## How the strain along [100] under uniaxial stress sets the Fermi velocity of SrPb (Cmcm)

Our aim is a Fermi velocity of 4.430 ×10⁵ m/s for SrPb (Cmcm), within 0.010 ×10⁵ m/s, by choosing the strain along [100] under uniaxial stress. We find the right setting through PBE+D3 calculations done with CP2K. The settings open to us are limited to -1, 0, +1 and +2 %, so only these can be considered.

A first run at 0 % gives a value of 4.512 ×10⁵ m/s. The value is above the target. With only one run we cannot yet tell the direction, so we try +2 % next, which gives 4.401 ×10⁵ m/s. The runs at 0 % and +2 % lie on either side of the target, so we try +1 % in between and obtain 4.453 ×10⁵ m/s. Since the neighbouring settings +1 % and +2 % give results on either side of the target of 4.430 ×10⁵ m/s, and both fall outside the tolerance, the search cannot succeed with the settings available. The nearer result belongs to +1 %, at 4.453 ×10⁵ m/s. Linear interpolation between the two suggests a setting of about +1.4 %.